Goal: pick, from 12 crystals that contain cadmium, a crystal with a maximum zone-centre phonon frequency without LO shift of 228.08 cm⁻¹ within 20.00 cm⁻¹. The maximum zone-centre phonon frequency without LO shift comes from PET-OMat-S runs in UPET, one candidate at a time. Earlier calculations give the bulk modulus of each candidate, as listed below.

| candidate | bulk modulus (GPa) |
|---|---|
| CdSn3O4 (Pm-3m) | 90 |
| Mg3Zn2Cd3Se8 (Pm) | 47 |
| Mg4CdO5 (Cm) | 108 |
| CrCd2FePt2 (R3m) | 91 |
| ZrCd2 (cubic Laves) | 87 |
| ZnCd7Se8 (P3m1) | 46 |
| CdCoIrSi (P4mm) | 165 |
| CdSnTeS (P4/mmm) | 48 |
| Cd4SnSe5 (R-3m) | 56 |
| ErYGaCd (F-43m) | 61 |
| MgCdCu2O4 (P3m1) | 111 |
| Zn3CdO4 (P-4m2) | 118 |

The choice draws on earlier results for crystals that contain cadmium: where the bulk modulus is higher, the maximum zone-centre phonon frequency without LO shift is mostly higher as well.

1. First, Cd4SnSe5 yields 157.32 cm⁻¹.
2. To raise the value, we pick a crystal with a higher bulk modulus, ErYGaCd at 61 GPa. It gives 139.84 cm⁻¹.
3. Against expectation, ErYGaCd shifts the result away from the target. We conclude that bulk modulus alone does not control it and continue. To raise the value, we pick a crystal with a higher bulk modulus, ZrCd2 at 87 GPa. It gives 236.88 cm⁻¹.

That value meets the target, which identifies this crystal and ends the search.